Searching crystals that contain tantalum for a target density

One candidate at a time, PBEsol calculations in GPAW 26.7.0 give the density of 10 crystals that contain tantalum, until one reaches 5.57 g/cm³ within 0.10 g/cm³. The mean atomic mass of each candidate is already known and listed below.

| candidate | structure | mean atomic mass (u) |
|---|---|---|
| TiTa2V5C4 | P3m1 | 59.38 |
| TaGe2 | Fddd | 108.74 |
| Ta2Sn2O7 | Fd-3m | 64.66 |
| LaLuTa2O8 | C2 | 66.98 |
| YTaSi2 | Pmc2_1 | 81.51 |
| TaW3Si6Ge2 | Cm | 87.19 |
| Ti6TaNbSi8 | Cmmm | 49.11 |
| TaNbAsP | Pmm2 | 94.94 |
| Ta2ReMoP4 | Pmm2 | 95.99 |
| Ta2NbP3 | P-62m | 91.29 |

For crystals that contain tantalum, previous calculations show a trend: the mean atomic mass and the density mostly rise together. A higher mean atomic mass therefore suggests a higher density.

1. We begin with TaW3Si6Ge2. Its density comes out as 10.32 g/cm³.
2. The result is above the target. We turn to Ti6TaNbSi8, whose mean atomic mass is lower at 49.11 u, and obtain 5.61 g/cm³.

This result lies within the tolerance, which identifies the crystal being searched for.